Among 11 crystals that contain silicon, one with a density of 5.5 g/cm³ within 0.2 g/cm³ is sought. PBE calculations in VASP 6.6.1, one candidate at a time.

Mean atomic mass, already known, for each candidate:

| candidate | structure | mean atomic mass (u) |
|---|---|---|
| WSi2 | I4_1md | 80 |
| PrBe3Si | I-4m2 | 39 |
| Si2Sb5Se | P6/mmm | 93 |
| InSi2B3 | P-3m1 | 34 |
| Ta2SiOF2 | Cmmm | 74 |
| IrSi2Ge2 | Immm | 79 |
| Ti2SiSe2 | P4/mbm | 56 |
| Sc4SiS2 | P4/mmm | 39 |
| Si2N | P1 | 23 |
| Ta2Si | P-62m | 130 |
| Si3F4 | F-43m | 23 |

Among crystals that contain silicon, those with a higher mean atomic mass have mostly had a higher density in earlier results, which guides the search.

The first candidate, InSi2B3, gives 3.7 g/cm³.

Below the target, so a higher mean atomic mass is tried next. Ti2SiSe2, at 56 u, gives 5.4 g/cm³.

This crystal is the one looked for, and the search ends here.